We want to find the pressure at which HfSnPb2O6 (P4/mmm) has a density of 10.057 g/cm³, give or take 0.050 g/cm³. To find it, we run PBEsol in VASP. Runs exist for 0, 5, 10, 15 and 20 GPa. Those are the only settings we can pick from.

So first we try 0 GPa. That gives 9.793 g/cm³.
The value so far is too low. We know that pressure raises the density, so the next setting should lie on the side that corrects this. That points to 5 GPa, which gives 10.062 g/cm³.
So the result falls within the tolerance, and the search is finished after two runs.
For exactly 10.057 g/cm³, interpolation between the runs gives a setting of about 4.91 GPa.